We want to find the biaxial strain in the (010) plane at which CdAuP3 (C2/m) has a mean nearest-neighbour distance of 2.3093 Å, within 0.0010 Å. The runs are done with WC, using SIESTA. It is worth stating the constraint explicitly: the only settings available for runs are -3, -2, -1 and 0 %.

A first run at 0 % yields 2.3336 Å. The value so far is too high. Since stretching a crystal usually moves its atoms apart, the next setting should lie on the side this indicates, and so we take -2 %, which gives 2.3168 Å. A straight line through the last two runs reaches the target at about -2.9 %. The nearest available setting is -3 %, and it gives 2.3091 Å. The result is close enough to the target of 2.3093 Å, and no further runs are needed.

Set out in sequence, the runs just described are as follows.

```
strain (%)  mean nearest-neighbour distance (Å)
0                                        2.3336
-2                                       2.3168
-3                                       2.3091
```